### Control of the volume per atom of Mn2Fe2Ni3Pt (Amm2) by the strain along [100] under uniaxial stress

At which strain along [100] under uniaxial stress does the volume per atom of Mn2Fe2Ni3Pt (Amm2) reach 11.909 Å³, within 0.005 Å³? PBEsol calculations in VASP 6.6.1 answer this. Calculations are available only at the following settings: -0.5, 0, +0.5 and +1 %.

At 0 %, the first run yields 11.841 Å³. It is known that stretching a crystal usually gives it more volume. As the value is too low, the search moves to +0.5 % and obtains 11.876 Å³. A straight line through the two latest runs gives about +0.97 %. Rounded to the nearest setting, +1 %, the run yields 11.906 Å³. The target of 11.909 Å³ is thus met within the tolerance, and the search stops here.

The table lists each of these runs in sequence.

```json
[
  {"strain (%)": 0, "volume per atom (Å³)": 11.841},
  {"strain (%)": 0.5, "volume per atom (Å³)": 11.876},
  {"strain (%)": 1, "volume per atom (Å³)": 11.906}
]
```